### Finding the biaxial strain in the (0001) plane at which Zn5Te3Se2 (R3m) reaches a given band gap

The task is to determine at which biaxial strain in the (0001) plane the band gap of Zn5Te3Se2 (R3m) comes to 0.586 eV within 0.007 eV. Each run is a PBEsol calculation in SIESTA. The setting cannot be varied freely here, because results can be obtained at -3.6, -2.4, -1.2 and 0 % and at no other values.

Our first run is made at 0 %, and it gives 0.613 eV. The first run sat at the very edge of the available settings, and its value came out too high. That leaves only one direction in which to move, so the next run uses -2.4 %. The result is 0.536 eV. A straight line through the last two runs reaches the target at about -0.8 %. The nearest available setting is -1.2 %, and it gives 0.581 eV. That is close enough to 0.586 eV to meet the tolerance, and the search is therefore finished.